For Mg2SnF6 (P-62m), the volume per atom should reach 14.27 Å³, within 0.01 Å³. The strain along [0001] under uniaxial stress needed is found with PET-OMat-S in UPET. The choice is limited to -1, -0.5, 0, +0.5 and +1 %, since runs are possible only there.

The first run, at 0 %, gives 14.19 Å³. +1 % comes next and gives 14.27 Å³. It was chosen because the value so far is too low and stretching a crystal usually gives it more volume. That lies close enough to the target of 14.27 Å³, and the search stops here.